### Finding the right biaxial strain in the (0001) plane for a target minimum direct gap in MgPb2Se3 (P-3m1)

Using B3LYP in VASP 6.6.1, I looked for the biaxial strain in the (0001) plane at which the minimum direct gap of MgPb2Se3 (P-3m1) equals 1.58 eV to within 0.01 eV. The geometries were relaxed beforehand, using PBEsol. The settings available to me were limited to -2.4, -1.2, 0, +1.2 and +2.4 %.

I started at 0 % and got 1.53 eV.

The result is too low, and I do not yet know which way to turn. At −2.4 %, I get 1.66 eV.

By a straight line through the last two points, the target should lie around −0.9 %. At −1.2 %, the nearest setting, the result is 1.59 eV.

That result lies within the tolerance, so three runs were all it took.